Search among crystals of space group Cmmm that contain oxygen for a given minimum direct gap

This search covers 10 crystals of space group Cmmm that contain oxygen. The target minimum direct gap is 1.51 eV, within 0.09 eV. Candidates are calculated one after the other with PBEsol in VASP 6.6.1.

For each candidate, earlier calculations provide the mean nearest-neighbour distance. These values are listed below.

| candidate | mean nearest-neighbour distance (Å) |
|---|---|
| CaZr2PbO6 | 2.18 |
| TiC3O8 | 1.54 |
| Ti3GeO8 | 1.92 |
| ZrTeO4 | 2.11 |
| HfSn2Pb3O9 | 2.18 |
| Ge3PbO8 | 1.92 |
| BaSrZr2O6 | 2.22 |
| HfSi3O8 | 1.81 |
| HfTi3O8 | 1.96 |
| TiSiO4 | 1.83 |

The choice uses a trend seen before in crystals of space group Cmmm that contain oxygen. Crystals of this kind with a larger mean nearest-neighbour distance mostly have a larger minimum direct gap.

The first candidate, ZrTeO4, gives 1.67 eV. This is too high. The next choice is HfTi3O8, whose mean nearest-neighbour distance is smaller, at 1.96 Å. It gives 2.07 eV. The result of HfTi3O8 contradicts the rule of thumb. It lies further from the target. The mean nearest-neighbour distance is not the only factor. The search goes on. As the value is too high, TiSiO4 is calculated next, its mean nearest-neighbour distance being smaller at 1.83 Å. The result is 1.05 eV. The last result is too low, so the search moves to a larger mean nearest-neighbour distance. Ti3GeO8 (1.92 Å) gives 1.46 eV. It matches 1.51 eV within the tolerance. The search ends with this crystal.